Which of 8 crystals of two elements attains a shear modulus of 58.20 GPa, within a tolerance of 2.00 GPa? Candidates are calculated in turn, at the N12 level in VASP 6.6.1. Previous calculations provide the volume per atom for all of the candidates. These values are given below.

| candidate | volume per atom (Å³) |
|---|---|
| PbO (rock salt) | 17.532 |
| BaO (rock salt) | 20.799 |
| SrO (P6_3/mmc) | 19.882 |
| K2O (rutile) | 25.576 |
| CaS2 (Immm) | 22.602 |
| SrO (zinc blende) | 21.304 |
| BeO (rock salt) | 5.806 |
| SrO (rock salt) | 16.842 |

Which candidate to try is decided with reference to crystals of two elements, for which earlier work shows that a larger volume per atom is mostly accompanied by a lower shear modulus.

The calculation for SrO (zinc blende), the first candidate, yields 16.16 GPa.

As the result falls short of the target, the next candidate should have a smaller volume per atom. SrO (rock salt), with 16.842 Å³, yields 59.29 GPa.

This is the crystal that was sought, and the search ends after two runs.